Which of 12 crystals of two elements has a longitudinal speed of sound of 5.70 km/s, within 0.10 km/s? To find out, the longitudinal speed of sound is calculated for one candidate at a time with PET-OMat-S in UPET 0.3.1. We already have the mean atomic mass for all candidates, and it is listed below.

| candidate | structure | mean atomic mass (u) |
|---|---|---|
| NbRu3 | Cu3Au type | 99.03 |
| SiPb3 | P6_3mc | 162.42 |
| Ge5C3 | P3m1 | 49.90 |
| SnS2 | Pa-3 | 60.94 |
| Si3Ge5 | P-43m | 55.93 |
| CoNi7 | Fm-3m | 58.72 |
| FeAu7 | Fm-3m | 179.33 |
| Pt3N | P6_322 | 149.81 |
| CoCu | P4/nmm | 61.24 |
| CoPt3 | Cu3Au type | 161.04 |
| Cu4Pt | R-3m | 89.85 |
| CdO | wurtzite | 64.20 |

Earlier results for crystals of two elements show that those with a higher mean atomic mass mostly have a lower longitudinal speed of sound. This trend guides the choice of which candidate to try next. Taking SiPb3 first, we obtain 2.17 km/s. Because the last value is too low, the next candidate should have a lower mean atomic mass. Ge5C3, at 49.90 u, is chosen and yields 5.64 km/s. With that, the search is over, since this crystal matches the target within the tolerance after two runs.